A density of 4.8 g/cm³, within 0.1 g/cm³, is the target for a search among 11 crystals of space group Cmc2_1. Each candidate is calculated in turn with optB88-vdW in SIESTA. Values of mean atomic mass, already known, are tabulated for the candidates below.

```
candidate  mean atomic mass (u)
NaSi2N3                      20
LiSi2N3                      18
GeO                          44
SnO                          67
Li2AgI3                      84
RbKS3                        44
Al2BN3                       18
GeSnSe2                      87
GeSnO2                       56
GeSnS2                       64
RbNaS3                       41
```

A trend is known from earlier results for crystals of space group Cmc2_1: a higher mean atomic mass mostly goes with a higher density. It is applied here to guide the choice.

For GeSnO2, the first candidate, a density of 5.5 g/cm³ is obtained.

A lower mean atomic mass is sought because the last value is too high. The candidate RbNaS3 (41 u) is taken and gives 2.5 g/cm³.

As the last value lies below the target, GeO, with a higher mean atomic mass of 44 u, follows. It yields 4.8 g/cm³.

This crystal is therefore the one sought, and the search ends after three runs.